The question is which of 10 crystals that contain bismuth has an effective electron mass of 0.39 mₑ, within 0.01 mₑ. The effective electron mass is calculated with r2SCAN+D3(BJ) in VASP 6.6.1, one candidate at a time. The calculations start from structures relaxed earlier with PBE+D3(BJ). The band gap of each candidate, known from earlier calculations, is listed below.

| candidate | structure | band gap (eV) |
|---|---|---|
| InBiSe3 | C2/m | 0.63 |
| BiSbTeSe2 | R3m | 0.57 |
| Bi2Sb2Te3S3 | Cm | 0.60 |
| BiSb3Te4Se2 | Pm | 0.31 |
| Bi2Sb2Te5S | Pm | 0.44 |
| Bi2Sb4Te3Se6 | C2/m | 0.51 |
| Bi3As5O12 | P1 | 3.01 |
| Bi2S3 | Pnma | 1.46 |
| BiTeCl | P6_3mc | 1.48 |
| BiSbSe2S | R3m | 0.53 |

The choice is guided by earlier results for crystals that contain bismuth, in which the effective electron mass is mostly larger where the band gap is larger. For Bi3As5O12, the first candidate, the effective electron mass comes out as 1.22 mₑ. Since the result is too high, InBiSe3 is taken next, with its smaller band gap of 0.63 eV. It gives 0.29 mₑ. The result is too low, which points to a larger band gap. The next candidate is therefore Bi2S3, with a band gap of 1.46 eV, and it gives 0.40 mₑ. With this value inside the tolerance, the search is complete after three runs.